Biaxial strain in the (001) plane as a route to a target strain normal to the plane in Ta2NbWO8 (C2/m)

Calculations with PBE in SIESTA are used to find the biaxial strain in the (001) plane at which Ta2NbWO8 (C2/m) has a strain normal to the plane of 2.8 %. A deviation of up to 0.3 % is accepted. Only -2.4, -1.2, +1.2 and +2.4 % are possible as settings for the runs.

The search starts at +1.2 %. The result is -1.5 %. So far the result is too low. It is known that a crystal that is stretched in a plane usually gets thinner across it. This points to -1.2 % as the next setting, which gives 1.4 %. A linear estimate from the last two runs points to about -2.4 %. The closest setting on offer is -2.4 %. It gives 2.8 %. That meets the target within the tolerance, so the search finishes with three runs.

All runs are collected here in the order they were carried out.

| strain (%) | normal strain (%) |
|---|---|
| 1.2 | -1.5 |
| -1.2 | 1.4 |
| -2.4 | 2.8 |